This search asks which of 9 crystals that contain indium reaches a Debye temperature of 150.4 K, within 10.0 K. We use PET-OMat-S in UPET and calculate one candidate at a time.

Earlier calculations already give the mean nearest-neighbour distance of each candidate, as listed in the following table.

| candidate | structure | mean nearest-neighbour distance (Å) |
|---|---|---|
| AlGa2InS6 | R3 | 2.424 |
| NaInTe2 | R-3m | 3.094 |
| LaIn | CsCl type | 3.430 |
| TiIn2CoN4 | P-6m2 | 2.051 |
| ScAl2InN4 | Aem2 | 1.966 |
| GaIn4P5 | R3m | 2.518 |
| Ga3In3SbAsP4 | Pm | 2.489 |
| In4Sb2AsP | R3m | 2.713 |
| Li4InH4 | I4/m | 1.981 |

Our choice was guided by earlier results for crystals that contain indium, which show that those with a larger mean nearest-neighbour distance mostly have a lower Debye temperature.

First we calculate Li4InH4, which gives 458.1 K.

Since we are above the target, we look for a larger mean nearest-neighbour distance. For NaInTe2 it is 3.094 Å, and the result is 178.2 K.

That is too high. The next candidate should have a larger mean nearest-neighbour distance, so we choose LaIn, with 3.430 Å, and obtain 157.2 K.

This crystal fulfils the target of 150.4 K. It is the one we were looking for, found after three runs.